**Screening crystals that contain aluminium for a target formation energy**

Among 11 crystals that contain aluminium, we look for one with a formation energy within 0.040 eV/atom of -0.648 eV/atom. Calculations with PET-MAD-S 1.6 in UPET 0.3.1 are run for one candidate at a time. The mean nearest-neighbour distance of the candidates, from earlier calculations, is as follows.

| candidate | mean nearest-neighbour distance (Å) |
|---|---|
| Al3Ga3AsP5 (Cm) | 2.372 |
| AlCu3 (Fm-3m) | 2.501 |
| ThAlRh (P-62m) | 2.793 |
| Zn3Al3SbAs2Se3 (Cm) | 2.457 |
| Na6AlGaF12 (R-3m) | 2.017 |
| Nb3Al3C5 (P6_3/mmc) | 2.085 |
| TaNb2AlW4 (P4/mmm) | 2.775 |
| AlAuPt10AsP (Pmm2) | 2.528 |
| Al3Ga5N8 (Cm) | 1.906 |
| LaAlSi2 (P-3m1) | 2.643 |
| ScAl2InN4 (R-3m) | 2.121 |

In crystals that contain aluminium, as earlier results show, the formation energy is mostly higher where the mean nearest-neighbour distance is larger. This points to which candidate to take. We begin with AlCu3. Its formation energy comes out as -0.182 eV/atom. This is too high, so the next candidate should have a smaller mean nearest-neighbour distance: Al3Ga3AsP5, with 2.372 Å. It gives -0.609 eV/atom. The search is therefore complete after two runs, and this crystal is the answer.